## Searching among crystals of space group R3m for a chosen maximum zone-centre phonon frequency without LO shift

Here, 13 crystals of space group R3m are candidates for a maximum zone-centre phonon frequency without LO shift of 451.12 cm⁻¹, with a tolerance of 20.00 cm⁻¹. Their maximum zone-centre phonon frequencies without LO shift are calculated singly with GFN1-xTB, run in tblite 0.8.0, until one fits. Earlier calculations provide the mean nearest-neighbour distance of each candidate, as listed below.

```
candidate    mean nearest-neighbour distance (Å)
Al5As2P3                                  2.3963
B5SbAsP3                                  2.0047
Al3Ga2As4P                                2.4166
Al3Ga2As3P2                               2.4119
In5As2P3                                  2.5921
AlGa3TlAs5                                2.4964
GaB4P2N3                                  1.6807
Al4SbP3                                   2.3953
Ga5As2P3                                  2.4534
B5SbAs2P2                                 2.0177
Ga4SbAsP2                                 2.4701
Ga5As4N                                   2.3544
Ga7SbAs5P                                 2.4937
```

Earlier results for crystals of space group R3m show that those with a larger mean nearest-neighbour distance mostly have a lower maximum zone-centre phonon frequency without LO shift, and this guides the choice among the candidates.

Calculated first, B5SbAs2P2 has a maximum zone-centre phonon frequency without LO shift of 782.67 cm⁻¹.

The last result lies above the target, which points to a crystal with a larger mean nearest-neighbour distance. Al5As2P3, at 2.3963 Å, produces 425.77 cm⁻¹.

Linear estimation gives a mean nearest-neighbour distance of about 2.3694 Å for the target. Among the candidates left, Ga5As4N lies nearest at 2.3544 Å, and its result is 433.22 cm⁻¹.

The result identifies this crystal as the one sought, which concludes the search.